**Crystals that contain boron screened for a given volume per atom**

The task was to find which of 9 crystals that contain boron had a volume per atom of 16.331 Å³, within 0.200 Å³. The volume per atom was calculated with PBE in GPAW for one candidate at a time. For all candidates, the mean atomic mass was available in advance, as listed in the following table.

```
candidate,structure,mean atomic mass (u)
AlBP2,C2/m,24.9
LiBS2,I-42d,20.5
GaBP2,P3m1,35.6
BPC2,P222_1,16.5
B2BiAs,P-4m2,76.4
Al2BAsP2,I-4m2,33.6
B8Bi3SbAs4,I-4m2,70.9
B4BiSbAs2,P-42m,65.5
Li2YB2C,I4/mmm,22.7
```

We used a trend seen in earlier results for crystals that contain boron: a higher mean atomic mass mostly went with a larger volume per atom.

The calculation for the first candidate, B8Bi3SbAs4, gave 16.869 Å³.

The result was above the target, and we moved to a lower mean atomic mass with B4BiSbAs2 (65.5 u), which gave 16.580 Å³.

Because the last result was too high, GaBP2, with a lower mean atomic mass of 35.6 u, was calculated next and gave 16.296 Å³.

This was the crystal in question, found after three runs.